## Finding the right thickness of a film with (110) faces for a chosen density of states near the Fermi level in Al4CoPtRu2 (P4/mmm)

At which thickness of a film with (110) faces does the density of states near the Fermi level of Al4CoPtRu2 (P4/mmm) reach 1.065 states/eV per atom, within 0.020 states/eV per atom? Calculations with PBEsol in Quantum ESPRESSO 7.5 can answer this. Runs were possible at a fixed set of settings only. These were 4.2, 6.3, 8.4 and 10.5 Å.

At 10.5 Å, the calculation gives 0.614 states/eV per atom. The search began at an extreme setting. The result came out too low. Only settings on one side can raise it, so 8.4 Å is next. The new value is 0.694 states/eV per atom. Right direction, too small a step. At 6.3 Å, further on, the result is 0.792 states/eV per atom. We keep going the same way, to 4.2 Å. That gives 1.065 states/eV per atom. The target is reached, and the search ends after four runs.